At what biaxial strain in the (001) plane does the volume per atom of Si2N2O (Cmc2_1) reach 12.0 Å³, to within 0.1 Å³? In this example we answer that question with PBEsol calculations in GPAW. We are limited to a fixed set of settings here, namely -4.5, -3, -1.5 and 0 %, so no other values can be chosen.

Starting at −1.5 %, we obtain 11.8 Å³. At the moment the value is too low. It helps to recall that stretching a crystal usually gives it more volume. Following this, we choose 0 %, and the result is 12.1 Å³. This is within the tolerance, so the search ends here. An interpolation between the runs suggests that exactly 12.0 Å³ lies at about −0.50 %.